# Selecting from films with (11-20) faces that contain oxygen by electron affinity

Which of 10 films with (11-20) faces that contain oxygen has an electron affinity of 4.824 eV, within 0.200 eV? We compute the electron affinity one candidate at a time with PBE in CP2K. These calculations use structures relaxed with PBEsol. The band gap of each candidate is known from earlier calculations and listed below.

| candidate | crystal structure | film | band gap (eV) |
|---|---|---|---|
| ScAlO3(11-20) | R3c | 5.1 Å | 3.6 |
| GaAgO2(11-20) | P3m1 | 6.3 Å | 0.8 |
| LiBiO3(11-20) | R-3c | 8.1 Å | 0.1 |
| LiNbO3(11-20) | R-3 | 5.2 Å | 3.7 |
| NaNbO3(11-20) | R3c | 11.0 Å | 2.5 |
| LaYO3(11-20) | P3m1 | 5.7 Å | 2.5 |
| NbCuO3(11-20) | R-3c | 10.3 Å | 0.9 |
| La3YO6(11-20) | P3m1 | 7.7 Å | 2.8 |
| AlGaCu2O4(11-20) | P-3m1 | 7.3 Å | 0.8 |
| Mg3Zn5Ge2O10(11-20) | – | 8 Å, Ge at the surface | 2.2 |

For films with (11-20) faces that contain oxygen, earlier results mostly pair a larger band gap with a smaller electron affinity, and this guides the search. The first candidate is LiNbO3(11-20), with an electron affinity of 3.364 eV. Too low. Next is NaNbO3(11-20), with the smaller band gap of 2.5 eV, giving 4.038 eV. By a straight line through the last two results, the target lies at a band gap of about 1.1 eV. The closest remaining crystal, NbCuO3(11-20) (0.9 eV), gives 4.747 eV. This lies close enough to the target of 4.824 eV, which makes this crystal the answer.